This search concerns ScAlMgO4 (R3m) and its band gap. The target is 4.392 eV, with a tolerance of 0.010 eV. The setting to vary is the pressure, and the runs use PBEsol in VASP. The available settings are limited to 0, 2, 4 and 8 GPa.

At 0 GPa, the first run gives 4.247 eV.

The first run was made at a setting at one end of the range, and its value was too low, so only settings on one side remain. The next run therefore uses 2 GPa, which gives 4.320 eV.

A linear estimate from the last two runs puts the target near 4.0 GPa. The closest setting that can be used is 4 GPa. The run there gives 4.391 eV.

This value, 4.391 eV at 4 GPa, lies within the tolerance. The search ends here after three runs.